This search looked among 15 crystals of three elements for one with a minimum direct gap of 4.21 eV, within 0.20 eV. Candidates were calculated one after another using revPBE in GPAW 26.7.0. All crystal structures came from an earlier relaxation with PBEsol. Each candidate's mean atomic mass was known beforehand, as listed here.

```
candidate          mean atomic mass (u)
MgZnO2 (P3m1)                      30.4
SiGeO4 (Cmmm)                      27.5
SiSnC2 (P3m1)                      42.7
Si2GeN4 (P2_1/m)                   26.4
Sc3BiO6 (R3)                       44.0
BaTiO3 (Amm2)                      46.6
Mg3ZnF8 (Cmmm)                     24.2
AlPO4 (I-4)                        20.3
TaNbN2 (Imm2)                      75.5
CuScO2 (P6_3/mmc)                  35.1
HfSi5N8 (I-4)                      30.8
SrBrF (P4/nmm)                     62.2
Na3VO4 (I-42m)                     23.0
MgZn2S3 (I-4m2)                    41.9
ZnHgS2 (P3m1)                      82.5
```

The choice of the next candidate was guided by earlier results for crystals of three elements: in these, a higher mean atomic mass was mostly found together with a smaller minimum direct gap. The first candidate was BaTiO3, with a minimum direct gap of 2.49 eV. Since the value was too low, Si2GeN4 was calculated next, as its mean atomic mass of 26.4 u was lower. The result was 3.92 eV. From the last two results, a straight line pointed to a mean atomic mass of about 22.3 u. The remaining crystal closest to this was Na3VO4, with 23.0 u. Its result was 4.15 eV. This crystal met the target of 4.21 eV and was therefore the one sought.